The question was at which share of Ge replaced by Si the density of Ge (P4_32_12) reached 2.322 g/cm³, within 0.200 g/cm³. It was answered with Tersoff calculations in LAMMPS. Runs were available for 0, 33.3, 50, 75 and 100 %, and only for these.

The run at 50 % came first and yielded 4.220 g/cm³. Since the result was too high and a single run gave no direction, a second run followed at 0 %. The result was 5.537 g/cm³.

The previous step led away from the target, so a run at 75 %, on the opposite side, followed, giving 3.384 g/cm³. Moving in the same direction, the next run was at 100 %, which gave 2.437 g/cm³. With this the target of 2.322 g/cm³ was met within the tolerance, and the search stopped.